## Which biaxial strain in the (100) plane gives Mg2GeSnO6 (Cm) the wanted density

At which biaxial strain in the (100) plane does the density of Mg2GeSnO6 (Cm) reach 4.612 g/cm³, within 0.008 g/cm³? This is answered with rigid-ion Morse calculations in LAMMPS 22 Jul 2025. The accessible settings are limited to -1.6, -0.8, 0, +0.8 and +1.6 %, and no intermediate values can be run.

A first run at 0 % yields 4.685 g/cm³.

It is known that stretching a crystal usually lowers its density. With the current value too high, the search moves to +0.8 %, and the run returns 4.647 g/cm³.

A straight line through the last two runs reaches the target at about +1.54 %. The nearest available setting is +1.6 %, which gives 4.610 g/cm³.

The search is complete, since this value is within the tolerance.

For reference, the complete set of runs is collected here in the order they were made.

```
strain (%)  density (g/cm³)
0                     4.685
0.8                   4.647
1.6                   4.610
```